# Finding the pressure that gives SiSnPb2Sb4 (I-4) a chosen mean nearest-neighbour distance

optB88-vdW calculations in SIESTA are used to find the pressure at which the mean nearest-neighbour distance of SiSnPb2Sb4 (I-4) equals 2.9293 Å to within 0.0040 Å. Runs are available at 0, 1.5, 3 and 4.5 GPa and at no other settings.

At 3 GPa, the starting point, the calculation yields 2.9426 Å. The value obtained so far is too high. Since pressure usually brings the atoms closer together, the next run uses 4.5 GPa, which gives 2.9214 Å. The search ends without a match. The target of 2.9293 Å falls between the results of 3 GPa and 4.5 GPa, which are adjacent among the available settings, yet neither comes within the tolerance. Of the two, 4.5 GPa is closer, at 2.9214 Å, and linear interpolation puts the target near 3.9 GPa.